Our question is which of 10 crystals that contain aluminium has an effective electron mass of 0.199 mₑ, allowing a tolerance of 0.008 mₑ. We calculate the effective electron mass with vdW-DF-cx in SIESTA, one candidate after another. Before these calculations, the crystal structures had already been relaxed with a different method, PBEsol. For each candidate we also know the band gap from previous calculations. These values are collected in the following table.

<table>
<tr><th>candidate</th><th>structure</th><th>band gap (eV)</th></tr>
<tr><td>AlGaIn2O6</td><td>R3</td><td>2.1</td></tr>
<tr><td>AlGa2In3N6</td><td>P31m</td><td>0.7</td></tr>
<tr><td>AlIn4P5</td><td>R3m</td><td>1.1</td></tr>
<tr><td>AlIn3O6</td><td>R3</td><td>1.7</td></tr>
<tr><td>Al2SiSnO6</td><td>R3</td><td>2.1</td></tr>
<tr><td>AlIn4As3P2</td><td>I-4m2</td><td>0.5</td></tr>
<tr><td>AlInO3</td><td>R3c</td><td>2.4</td></tr>
<tr><td>AlGa2InO6</td><td>R3</td><td>2.6</td></tr>
<tr><td>AlGa2In3P6</td><td>P31m</td><td>1.1</td></tr>
<tr><td>Al2Ga2SbAs3</td><td>Pm</td><td>0.7</td></tr>
</table>

A helpful pattern comes from earlier results for crystals that contain aluminium: when the band gap is larger, the effective electron mass is mostly larger too. We use this to decide where to look. A first calculation for AlIn4As3P2 gives 0.040 mₑ. That falls short of the target, so we move to a larger band gap and calculate AlIn4P5 (1.1 eV). The result is 0.087 mₑ. This is too low, so we next try a crystal with a larger band gap: AlIn3O6, whose band gap is 1.7 eV. It gives 0.202 mₑ. This crystal therefore meets the target of 0.199 mₑ within the tolerance, and the search stops after three runs.